This section concerns the biaxial strain in the (001) plane needed for the volume per atom of LiAg3Cl4 (P-43m) to reach 24.49 Å³, within a tolerance of 0.02 Å³. I ran GFN1-xTB calculations in tblite 0.8.0 at successive settings. Calculations can be carried out only at the following settings: -3, -2, -1 and 0 %.

I began at 0 % and obtained 24.62 Å³. Given that stretching a crystal usually gives it more volume, and that the value so far was too high, the appropriate next setting was -2 %. At this setting I found 24.45 Å³.

The target lies between the results at -2 % and 0 %, so I next ran at -1 %, between the two, and obtained 24.54 Å³. For the adjacent settings -2 % and -1 %, the results enclose 24.49 Å³ but remain outside the tolerance. I found the closest agreement for -2 %, with 24.45 Å³. Linear interpolation between -2 % and -1 % suggests that the target corresponds to about -1.6 %.

Below, each of the runs described above appears in the order in which I performed it.

```
strain (%)  volume per atom (Å³)
0                          24.62
-2                         24.45
-1                         24.54
```